# Finding a crystal with a given Young's modulus among crystals that contain iodine

Among 10 crystals that contain iodine, the one with a Young's modulus of 16.7 GPa is to be found, to within 0.5 GPa. The candidates are calculated one at a time in the unnamed plane-wave code with r2SCAN. The volume per atom of each candidate is known from earlier calculations and is listed in the following table.

```
candidate,structure,volume per atom (Å³)
RbGeI3,cubic perovskite,40.9
RbSnI3,cubic perovskite,47.8
FeAsI,Pmn2_1,19.6
Na2HgSI,P4/mmm,30.4
KI,rock salt,44.6
Tl2ICl,P4/mmm,39.4
K4ICl3,Pm-3m,35.2
K4IBr2Cl,I4/mmm,32.7
RbPbI3,cubic perovskite,50.8
K4I3Cl,Im-3m,36.8
```

Among crystals that contain iodine, a larger volume per atom has mostly been found together with a lower Young's modulus in earlier results. The search is guided by this rule. The search is started with K4IBr2Cl. Its Young's modulus comes out as 24.0 GPa. This result is too high, so a crystal with a larger volume per atom is chosen next: K4ICl3, whose volume per atom is 35.2 Å³. It gives 22.4 GPa. From the last two results, a straight line suggests a volume per atom of about 44.1 Å³. The candidate closest to this is KI, with 44.6 Å³, and a value of 16.9 GPa is found. With this crystal the target is reached, so no further candidates need to be calculated.